### Worked problem: a target mean nearest-neighbour distance among crystals of three elements

Question: which of the 13 crystals of three elements reaches a mean nearest-neighbour distance of 2.2247 Å, within 0.0400 Å? It is answered by calculating one candidate at a time with r2SCAN+D3(BJ) in VASP 6.6.1.

For all candidates, the mean atomic mass is given below:

| candidate | structure | mean atomic mass (u) |
|---|---|---|
| In8Se5S3 | P3m1 | 88 |
| MgZnTe2 | P3m1 | 86 |
| AlPO4 | I-42m | 20 |
| AlPSe4 | I222 | 62 |
| SiSeS | Ima2 | 46 |
| Ga2Ge4O11 | P-1 | 36 |
| Mg2PBr | R3m | 40 |
| AlBP2 | P-4m2 | 25 |
| Si2Te3S | P1 | 79 |
| TaMoS4 | P-6m2 | 68 |
| Ga2SeS | P-3m1 | 63 |
| B6SbN7 | Fmm2 | 20 |
| BaPb3O4 | Pm | 103 |

Among crystals of three elements, a higher mean atomic mass has mostly gone with a larger mean nearest-neighbour distance in earlier results, so the search uses this as a guide. The first candidate is SiSeS, with a mean nearest-neighbour distance of 2.1810 Å. Too low. Next is AlPSe4, chosen for its higher mean atomic mass of 62 u, and it gives 2.2461 Å. That matches the target of 2.2247 Å, and the search stops after two runs.